### Finding a crystal with a wanted density among crystals of space group P1

The task is to find which of 11 crystals of space group P1 comes to a density of 4.98 g/cm³, allowing 0.09 g/cm³. The candidates are calculated with PBEsol in the unnamed code, one at a time. For every candidate, the mean atomic mass is already available, as shown below.

```
candidate	mean atomic mass (u)
ScAlGa4In2Se12	76.41
BeCu2GeTe3Se	83.81
In2Se2S	83.93
B3PC6N2	13.62
Si3GeAs4SeO	55.15
ZnCu2GeTe2Se2	84.78
Si3GeSnC	47.93
Al2GaInS5O	41.48
In4B2As3P3	66.55
Zn10Te3SeS6	65.40
Sc2AlGa4InO12	35.13
```

Among crystals of space group P1, a higher mean atomic mass has mostly been found together with a higher density in earlier results, so this helped decide which candidate to try next. The first calculation is for In4B2As3P3 and gives 5.22 g/cm³. The value is too high. The next choice is therefore Si3GeAs4SeO, which has a lower mean atomic mass of 55.15 u, and its result is 3.99 g/cm³. A linear estimate points to a mean atomic mass of about 64.33 u. Among the remaining crystals, Zn10Te3SeS6 is closest (65.40 u). For it, 4.97 g/cm³ is found. Since this lies within the tolerance, this crystal is the one being searched for.